Using G0W0@r2SCAN in VASP, the band gap was calculated for one candidate at a time, to find which of 10 crystals that contain oxygen reaches 4.229 eV, within 0.200 eV. Structures were relaxed with PBEsol first, and the properties were then calculated on those fixed structures with a different method.

For each candidate the mean atomic mass is already known. It is listed here.

```
candidate   structure  mean atomic mass (u)
ZrW2O8           C2/m                    53
Li3AlGa2O6      P-31m                    24
LiO          P6_3/mmc                    11
NaLiO2           Cmcm                    15
Zr2HfTiO8        C222                    45
AlGa2Ag3O6       C2/m                    49
MgO         rock salt                    20
LaSO             Cmce                    62
Ca2Ti2S3O3       Fmm2                    32
Ca2Hf2S3O3       Fmm2                    58
```

Among crystals that contain oxygen, a higher mean atomic mass has mostly gone with a smaller band gap in earlier results, and the search uses this. The search begins with Li3AlGa2O6, which gives 7.110 eV. Above the target, so the search turns to a higher mean atomic mass. For ZrW2O8, with a mean atomic mass of 53 u, the result is 4.842 eV. Drawing a straight line through the two most recent results gives a mean atomic mass of roughly 61 u. Among those left, LaSO (62 u) is nearest, and its result is 3.073 eV. A straight line through the last two results puts the target at a mean atomic mass of about 56 u. Of the crystals left, Ca2Hf2S3O3 comes nearest (58 u), and it gives 3.208 eV. The search ends without a crystal to report. Its rule and the results so far say the mean atomic mass should lie between 53 u and 58 u, yet every candidate left untried falls outside that range. The nearest result was 4.842 eV, for ZrW2O8. The target had been 4.229 eV, and four runs were made in total.